The minimum optical phonon frequency of crystals of space group Pbcn and the search for a target value

We look among 11 crystals of space group Pbcn for one with a minimum optical phonon frequency of 92.97 cm⁻¹, within 3.00 cm⁻¹. The minimum optical phonon frequency is calculated with PBE in VASP, one candidate after another. The table below lists the mean nearest-neighbour distance of each candidate, as known from earlier calculations.

| candidate | mean nearest-neighbour distance (Å) |
|---|---|
| Ga2O3 | 1.965 |
| ZrO2 | 2.056 |
| ZnF2 | 2.035 |
| GeO2 | 1.897 |
| In2O3 | 2.171 |
| MgH2 | 1.914 |
| TiO2 | 1.880 |
| MgF2 | 1.990 |
| SiO2 | 1.779 |
| Y2O3 | 2.242 |
| CdF2 | 2.235 |

Earlier results for crystals of space group Pbcn show that those with a larger mean nearest-neighbour distance mostly have a lower minimum optical phonon frequency. We use this to guide the choice among the candidates. Our first calculation is for TiO2, and the result is 131.58 cm⁻¹. Since the value is too high, we choose MgF2, which has a larger mean nearest-neighbour distance of 1.990 Å. The calculation yields 142.62 cm⁻¹. With MgF2 the value moves away from the target, which shows that the mean nearest-neighbour distance is not the only factor. We carry on with the search. We are above the target, so a crystal with a larger mean nearest-neighbour distance comes next. For ZrO2, with 2.056 Å, the value is 123.73 cm⁻¹. A linear estimate based on the last two points places the target at a mean nearest-neighbour distance of roughly 2.163 Å. We therefore calculate In2O3, whose mean nearest-neighbour distance of 2.171 Å is closest, and obtain 91.35 cm⁻¹. With this value inside the tolerance, the search is complete after four runs, and this crystal is the one sought.